## Finding the strain along [11-20] under uniaxial stress that gives Sb (R-3m) a chosen minimum optical phonon frequency

At what strain along [11-20] under uniaxial stress does the minimum optical phonon frequency of Sb (R-3m) come to 100.91 cm⁻¹, within 0.50 cm⁻¹? I answered this with PBE calculations in VASP. Only a fixed set of settings was available for the calculations, namely 0, +0.5, +1 and +1.5 %, so the answer has to be one of these.

A first run was made at +1 %, and the result is 97.65 cm⁻¹. This is too low, and one run does not show which way to go, so a second run was made at 0 %. It gives 104.12 cm⁻¹. The last two runs, joined by a straight line, point to about +0.50 %. At +0.5 %, the closest setting to that, the value is 100.94 cm⁻¹. The result is within the tolerance of the target, so the search finished after three runs.